For Sn3N4 (P6_3/m), we search for the strain along [0001] under uniaxial stress that gives a volume per atom of 16.772 Å³ within 0.020 Å³. The calculations use PET-MAD-S 1.6 in UPET. Calculations are possible at -3, -1.5, 0, +1.5 and +3 % and at no intermediate or further settings.

At −3 %, the first run yields 16.526 Å³. The current result is too low. It is known that stretching a crystal usually gives it more volume. The search accordingly steps to −1.5 %, where the value becomes 16.644 Å³.

A straight line through the last two runs reaches the target at about +0.1 %. The nearest available setting is 0 %, and it gives 16.759 Å³. With this value inside the tolerance, no further run is needed.